### Adjusting biaxial strain in the (001) plane to set the density of Ga3Ni9C (P4/mmm)

For Ga3Ni9C (P4/mmm), the biaxial strain in the (001) plane giving a density of 8.59 g/cm³, within 0.01 g/cm³, was sought. The runs used PET-OMat-S in UPET. Runs were available for -1.5, -0.75, 0, +0.75 and +1.5 %, and only for these.

The search began at 0 %, which gave 8.55 g/cm³. -0.75 % was run next and gave 8.59 g/cm³. It lay on the side indicated by physics, since stretching a crystal usually lowers its density and the value so far had been too low. The result lay within the tolerance of the target, so no further runs were made.